We look for the biaxial strain in the (10-10) plane at which CaAuSb (P6_3mc) has a volume per atom of 25.539 Å³ (to within 0.040 Å³), using r2SCAN in VASP 6.6.1. Runs can be performed at 0, +0.8, +1.6 and +2.4 %, but not at any intermediate setting.

The first calculation, at +2.4 %, yields 26.081 Å³. The value we have is too high, and stretching a crystal usually gives it more volume. This places the next run at +0.8 %, which returns 25.531 Å³. That result meets the target of 25.539 Å³ within the tolerance, and we stop after two runs. To hit 25.539 Å³ exactly, interpolation suggests a setting of about +0.823 %.